**Target mean nearest-neighbour distance for VMnSi2 (P2_1): search over strain along [010] under uniaxial stress**

At which strain along [010] under uniaxial stress does the mean nearest-neighbour distance of VMnSi2 (P2_1) reach 2.2983 Å, within 0.0007 Å? Calculations with PBEsol in VASP answer this. Only the settings -3.6, -2.4, -1.2 and 0 % are available for runs.

Run 1 at 0 %: 2.3117 Å.

So far the value is too high. Given that stretching a crystal usually moves its atoms apart, -1.2 % is run next and produces 2.3087 Å.

Since the last step fell short, the next run goes on to -2.4 % and gives 2.3050 Å.

The last two runs give a linear estimate of about -4.6 %, so the next run is at -3.6 %, the nearest available setting. It gives 2.2985 Å.

This meets the target 2.2983 Å within the tolerance. The search ends here, after four runs.